The question here is what biaxial strain in the (11-20) plane brings the strain normal to the plane of Ag (hcp) to 1.75 %, within 0.20 %. Runs with r2SCAN in VASP 6.6.1 are used to find it. The data set contains runs for -1.5, -0.75, +0.75 and +1.5 %, and for no other settings.

The first run, at +1.5 %, gives −1.53 %. The value so far is too low. Since a crystal that is stretched in a plane usually gets thinner across it, the next run uses −0.75 %, which gives 0.76 %.

Following a straight line through the two most recent runs, the target would be met at roughly −1.72 %. At −1.5 %, the nearest setting, the result is 1.71 %. This meets the target of 1.75 % within the tolerance. The search took three runs in total.